The question was at which biaxial strain in the (0001) plane the density of Sn4Se3S5 (P3m1) reached 5.14 g/cm³, within 0.01 g/cm³. We answered it with PBE+D3(BJ) calculations in VASP 6.6.1. The answer had to come from runs at -1.5, -1, -0.5 and 0 %. Those were the only settings allowed.

The first run was at 0 %. It gave 5.08 g/cm³. We had a value that was too low. The physics was clear: stretching a crystal usually lowers its density. So -1 % came next. Its result was 5.14 g/cm³. This was within the tolerance. The search stopped.